Searching films with (110) faces for a wanted minimum direct gap

The aim is to find, among 13 films with (110) faces, a crystal whose minimum direct gap is 2.52 eV within 0.10 eV. We calculate one candidate after another, using r2SCAN in GPAW.

The following table summarises what earlier calculations tell us about the mean nearest-neighbour distance of each candidate.

| candidate | crystal structure | film | mean nearest-neighbour distance (Å) |
|---|---|---|---|
| KCl(110) | – | 8 Å, K at the surface | 3.23 |
| AlAs(110) | zinc blende | 18.1 Å | 2.45 |
| AlSb(110) | zinc blende | 8.8 Å | 2.65 |
| TlCuSe2(110) | I-42d | 8.3 Å | 2.43 |
| LiCl(110) | rock salt | 9.0 Å | 2.46 |
| CaSe(110) | rock salt | 10.4 Å | 2.90 |
| NaI(110) | rock salt | 9.1 Å | 3.11 |
| Cs2IBr(110) | P4/mmm | 15.5 Å | 3.78 |
| SrS(110) | rock salt | 16.9 Å | 2.96 |
| CsCl(110) | CsCl type | 5.6 Å | 3.50 |
| LiGaSe2(110) | I-42d | 6.2 Å | 2.38 |
| GaAs(110) | zinc blende | 8.0 Å | 2.44 |
| Ga2GeS(110) | I-42d | 4.0 Å | 2.37 |

Among films with (110) faces, a larger mean nearest-neighbour distance has mostly gone together with a larger minimum direct gap in earlier results. This helps us decide which candidate to try.

Starting with TlCuSe2(110), we get 0.28 eV. To bring the result up, we choose SrS(110), whose mean nearest-neighbour distance is larger at 2.96 Å. The calculation gives 2.55 eV. With this result inside the tolerance, the search has found its crystal after two runs.